The question is at which strain along [110] under uniaxial stress the uniaxial stress of CdS (zinc blende) reaches −0.5 GPa, within 0.1 GPa. I answer it with PET-OMAD-S calculations in UPET 0.3.1. My runs are limited to -2, -1, +1 and +2 %.

At −2 % the result is −1.0 GPa. It is known that more stretching needs more tensile stress. The value I have is too low, so I stepped to +1 % on the appropriate side and obtained 0.5 GPa. A straight line through the last two runs reaches the target at about −1.0 %. The nearest available setting is −1 %, which gives −0.5 GPa. That is within tolerance, so I stopped there.